We used MACE with MACE-MPA-0 to work out which pressure gave GaN (wurtzite) a mean nearest-neighbour distance of 1.9298 Å, allowing 0.0020 Å either way. Only the settings 0, 3, 6, 9 and 12 GPa are admissible for the calculations.

To begin with we ran at 0 GPa, and the result was 1.9621 Å.

At this point the value was too high. We knew that pressure usually brings the atoms closer together, so we moved to 6 GPa, which gave 1.9392 Å.

Joining the last two results with a straight line pointed to about 8.5 GPa for the target. The run at 9 GPa, the nearest available setting, gave 1.9291 Å.

This was close enough to 1.9298 Å, so no further runs were needed.